A crystal with a set density, chosen from crystals of space group P4/mmm

Which of 9 crystals of space group P4/mmm has a density of 5.493 g/cm³, within 0.090 g/cm³? The density is calculated with SevenNet-0 in SevenNet 0.13.0, one candidate at a time.

The mean atomic mass of each candidate is already known and is listed below.

```
candidate    mean atomic mass (u)
Ba2LuCu3O6                     61
SrLi2TaNbO7                    41
NaPbO2                         66
Y2In8Co                       105
ZrNbN2                         53
IrRu                          147
BaHfSO2                        76
Ca2VRhO6                       33
Sr2ZrPbO6                      57
```

The search is guided by earlier results for crystals of space group P4/mmm, in which those with a higher mean atomic mass mostly also have a higher density.

Starting with NaPbO2, the calculation gives 7.679 g/cm³. This is too high, so a crystal with a lower mean atomic mass is next: ZrNbN2, whose mean atomic mass is 53 u. It gives 7.476 g/cm³. With the value too high, a candidate with a lower mean atomic mass follows. Ca2VRhO6, whose mean atomic mass is 33 u, gives 4.644 g/cm³. The last two results, joined by a straight line, point to a mean atomic mass of about 39 u. Running SrLi2TaNbO7 (41 u), the nearest remaining, gives 5.478 g/cm³. This is the crystal sought, since its result meets the target of 5.493 g/cm³.